Aim: find which of 13 crystals of three elements reaches an effective hole mass of 1.45 mₑ, give or take 0.09 mₑ. Method SCAN, program GPAW, one crystal at a time. Before these calculations I had relaxed all crystal structures with r2SCAN. Earlier calculations give the following band gap for the candidates:

| candidate | structure | band gap (eV) |
|---|---|---|
| TlPbI3 | cubic perovskite | 1.5 |
| Ga6AsP5 | C222 | 1.8 |
| AlGeP | P3m1 | 1.0 |
| GaAlN2 | P3m1 | 3.5 |
| KS3Br | R3m | 1.8 |
| B3Sb2As | Imm2 | 0.9 |
| MgGeO2 | R-3m | 1.2 |
| YTaO4 | Cmmm | 3.1 |
| Zr3SiO8 | Immm | 3.0 |
| Al6AsP5 | C222 | 1.8 |
| SiSn3O8 | Immm | 2.2 |
| Hf2SnO6 | P-3m1 | 3.2 |
| ZnBeS2 | P-4m2 | 3.5 |

I go by a trend from earlier results for crystals of three elements: the ones with a larger band gap mostly also have a larger effective hole mass.

The first crystal I calculate is Ga6AsP5, with an effective hole mass of 0.21 mₑ. The result is too low. Next is YTaO4, with a band gap of 3.1 eV, which is larger. It gives 2.31 mₑ. That is above the target. I move to a smaller band gap and take SiSn3O8 (2.2 eV), which gives 1.42 mₑ. This crystal meets the target of 1.45 mₑ, and the search is over.